We sought the thickness of a hydrogen-capped film with (110) faces at which the electron affinity of SiGe (zinc blende) reaches 2.52 eV, within 0.03 eV. The electron affinity was calculated with HSE06@PBE in GPAW. Structural relaxation had been done with PBEsol before these calculations. Only 3.9, 5.9, 7.9 and 9.8 Å are available as settings for the runs.

Starting at 7.9 Å, we obtain 3.07 eV. This is too high. To find the direction, we made a second run at 9.8 Å, which gives 3.18 eV. The step was in the wrong direction. A run at 3.9 Å, on the other side, gives 2.53 eV. The result is close enough to 2.52 eV, so no further runs were needed.